We search 10 crystals that contain tantalum for a crystal with a density of 15.3 g/cm³, accepting deviations up to 0.4 g/cm³. Each candidate is calculated separately with PBEsol in VASP. Already available for every candidate is the mean atomic mass, listed in the following table.

| candidate | structure | mean atomic mass (u) |
|---|---|---|
| TaTe4 | P4/mcc | 138.27 |
| Ta3Re | Fm-3m | 182.26 |
| HfTaNO3 | Pmm2 | 70.24 |
| Ta2N | P3m1 | 125.30 |
| TaW | Cmmm | 182.39 |
| TaRe | Cmmm | 183.58 |
| TaSb | WC type | 151.35 |
| Ta4O | P1 | 147.96 |
| TaCuN2 | R-3m | 68.13 |
| TaSi3 | Cu3Au type | 66.30 |

The choice of candidate follows a trend seen in earlier results for crystals that contain tantalum: where the mean atomic mass is higher, the density is mostly higher as well.

We begin with TaRe, and the calculation gives 19.1 g/cm³.

Because the last result is too high, we move to TaTe4, whose mean atomic mass of 138.27 u is lower. The calculation yields 8.0 g/cm³.

Because the last result is too low, we move to TaW, whose mean atomic mass of 182.39 u is higher. The calculation yields 18.3 g/cm³.

By a straight line through the last two results, the target lies near a mean atomic mass of 169.54 u. Ta3Re comes closest among the rest (182.26 u) and gives 18.2 g/cm³.

The result is above the target, so we continue with TaSb, a candidate with a lower mean atomic mass (151.35 u), and obtain 12.2 g/cm³.

With the target set at 15.3 g/cm³, the computed values and the rule behind the search indicate that the crystal sought should have a mean atomic mass somewhere between 151.35 u and 182.26 u. None of the untried candidates lies in that range, so the search ends after five runs. The result that came nearest was 18.2 g/cm³, obtained for Ta3Re.